The task is to find the pressure at which the density of SrTiN2 (P4/nmm) reaches 5.05 g/cm³, to within 0.03 g/cm³. Calculations with MACE-MPA-0+D3(BJ) in MACE 0.3.16 are used to answer it. Calculations can only be run at the following settings: 0, 5, 10, 15 and 20 GPa.

The first run, at 5 GPa, gives 4.88 g/cm³. The result stands too low, and pressure raises the density. On that basis 10 GPa is chosen next and gives 5.06 g/cm³. The search is complete after two runs: 10 GPa, with a value of 5.06 g/cm³. For exactly 5.05 g/cm³, interpolation between the runs gives a setting of about 9.72 GPa.